Which of 15 point defects in crystals that contain niobium has a defect formation energy of 7.07 eV, within 0.20 eV? The defect formation energy is calculated for one candidate at a time with r2SCAN in VASP.

The following values of outward shift of the neighbours come from earlier calculations on the candidates.

```
candidate,crystal structure,defect,mean outward shift of neighbours (Å)
Nb2CN,R-3m,"N vacancy, cell of 27 atoms",0.0
ZrTaNb2N4,P-6m2,"Zr vacancy, cell of 31 atoms",0.0
TiTaNb2C4,P2/m,"Nb-on-Ti antisite, cell of 32 atoms",0.0
Ta3NbSiC3,Immm,"Si vacancy, cell of 31 atoms",-0.1
NbSiC2,R3m,"C vacancy (next to 1 Nb and 3 Si), cell of 27 atoms",-0.1
NbFeO4,P2/c,"Fe vacancy, cell of 23 atoms",0.2
NbAlWC,P6_3mc,"W vacancy, cell of 31 atoms",0.0
NbW2Si5Ge,Cm,"Si vacancy (site 5 of 5), cell of 26 atoms",0.0
NbAlPb2O6,Pmm2,"Nb-on-Pb antisite, cell of 30 atoms",0.0
Ti3NbC2,Imm2,"Nb vacancy, cell of 23 atoms",0.0
TaNbC,P3m1,"C vacancy, cell of 26 atoms",0.0
NbAlRu2,Heusler,"Ru-on-Al antisite, cell of 32 atoms",0.0
TiNbC2,R-3m,"Nb vacancy, cell of 27 atoms",0.1
Nb2PC,P6_3/mmc,"P vacancy, cell of 31 atoms",0.0
Na2TaNbO6,C2,"Na vacancy (site 2 of 2), cell of 29 atoms",0.0
```

Among point defects in crystals that contain niobium, a larger outward shift of the neighbours has mostly gone together with a higher defect formation energy in earlier results. The search uses this as a guide. Candidate 1 is the N vacancy in Nb2CN, giving 1.71 eV. Because the last result falls short of the target, the Nb vacancy in TiNbC2 is taken next for its larger outward shift of the neighbours of 0.1 Å. Its result is 6.20 eV. The value is too low, so the search turns to a larger outward shift of the neighbours: the Fe vacancy in NbFeO4, at 0.2 Å, gives 7.16 eV. This value satisfies the tolerance, and the search among the crystals stops with this one.